Which pressure yields the wanted Fermi velocity in AlCuRuW (Pmmm)

Which pressure gives AlCuRuW (Pmmm) a Fermi velocity of 5.565 ×10⁵ m/s? A deviation of up to 0.008 ×10⁵ m/s is accepted. The Fermi velocity is calculated with r2SCAN in VASP. The choice of setting is limited to 0, 2.5, 5 and 7.5 GPa.

At 0 GPa, the result is 5.507 ×10⁵ m/s. The value from the first run is too low. That run used an extreme setting, so every remaining setting lies on one side. We try 2.5 GPa next and get 5.565 ×10⁵ m/s. This is within the tolerance. The search ends.